What we set out to find was the share of Cd replaced by Mg that brought the density of CdS (wurtzite) to 4.9 g/cm³ within 0.1 g/cm³, using PBEsol+D3 calculations in SIESTA. Only the settings 0, 16.7, 66.7, 83.3 and 100 % are admissible for the calculations.

Our first try was at 83.3 %, which came out at 2.6 g/cm³. That was too low, and from one run we could not tell which way to move, so we ran a second one at 66.7 %. It gave 3.1 g/cm³. From the last two runs, a linear estimate gave about 7 %. We could not run exactly there, so we took 0 % and got 4.9 g/cm³. That fell inside the tolerance, and we were done after three runs.

The runs we described are gathered here in the order in which we carried them out.

```
share replaced (%)  density (g/cm³)
83.3                            2.6
66.7                            3.1
0                               4.9
```